The goal is the biaxial strain in the (0001) plane that brings the mean nearest-neighbour distance of VN (NiAs type) to 2.0330 Å, within 0.0010 Å. We calculate with PBEsol in VASP 6.6.1. The data set contains runs at -3, -2, -1 and 0 % only.

Starting at 0 %, the calculation gives 2.0487 Å. The value so far is too high. Since stretching a crystal usually moves its atoms apart, the search moves to -2 %, which gives 2.0324 Å. This value falls within the tolerance of the target, so the search ends here after two runs. Interpolated between the runs, exactly 2.0330 Å corresponds to about -1.93 %.